Goal: find the pressure at which the Fermi velocity of TiSe2 (CdI2 type) reaches 4.678 ×10⁵ m/s, within 0.010 ×10⁵ m/s. Calculations with LDA in CP2K. Only 0, 0.5, 1, 1.5 and 2 GPa are open for calculation.

First run at 0 GPa gives 4.425 ×10⁵ m/s. Too low on the first run, which already used an extreme setting. The search can only continue on the opposite side. 0.5 GPa gives 4.502 ×10⁵ m/s.

Straight-line estimate: 1.64 GPa. Next run at 1.5 GPa, the nearest available, returns 4.630 ×10⁵ m/s. Drawing a line through the last two results gives about 1.88 GPa. At 2 GPa the result is 4.683 ×10⁵ m/s. This result is close enough to 4.678 ×10⁵ m/s, and the search ends.